Below, the biaxial strain in the (001) plane is varied for Si2GeSn (P-4m2) until its strain normal to the plane lies within 0.2 % of -1.6 %. The calculations were done in Quantum ESPRESSO 7.5 with PBEsol. Keep in mind that runs exist for -2, -1, +1 and +2 % only.

The first run, at +1 %, gives -0.8 %. Given that the value is too high and that a crystal that is stretched in a plane usually gets thinner across it, the appropriate next setting is +2 %. It yields -1.7 %. Since this is within the tolerance, the search is complete. Interpolation between the runs places an exact -1.6 % at about +1.89 %.